Problem: find the pressure for which the basal-plane product of resistivity and mean free path of In (I4/mmm) equals 6.623 ×10⁻¹⁶ Ω m² within a tolerance of 0.010 ×10⁻¹⁶ Ω m². Calculations use PBEsol in FLEUR. Consider only 0, 0.5, 1 and 2 GPa, since runs at any other setting are not possible here.

We begin at 0 GPa and obtain 6.687 ×10⁻¹⁶ Ω m². At the outermost setting the value is too high. The remaining candidates all lie on one side, and the next is 0.5 GPa. This run gives 6.625 ×10⁻¹⁶ Ω m². The tolerance is satisfied, and the search is complete.